Which of 11 crystals of space group P1 has a band gap of 4.14 eV, to within 0.20 eV? To answer this, candidates are calculated one after another with r2SCAN, using VASP. Earlier calculations provide the volume per atom for every candidate, as set out in the following table.

| candidate | volume per atom (Å³) |
|---|---|
| MgIn2SnAs4 | 28.0 |
| MgZnSiGeN4 | 11.0 |
| SiGeSO3 | 17.2 |
| Zn12Te10SeS | 27.2 |
| AlGaAsN | 16.4 |
| MgZnCd2Se4 | 26.6 |
| Na3AgGe2S6 | 24.2 |
| Al3InP2O10 | 10.3 |
| Ga2In2SbAsP2 | 25.6 |
| Ta3VO10 | 11.6 |
| BeAg2SiS4 | 19.2 |

Within crystals of space group P1, earlier results suggest that the band gap is mostly smaller where the volume per atom is larger. The candidates are chosen with this in mind. The first candidate is MgZnSiGeN4, whose band gap comes out as 3.48 eV. As the value is too low, the search moved to a smaller volume per atom, taking Al3InP2O10 (10.3 Å³). The outcome was 4.18 eV. This crystal is therefore the one sought, and the search is concluded after two runs.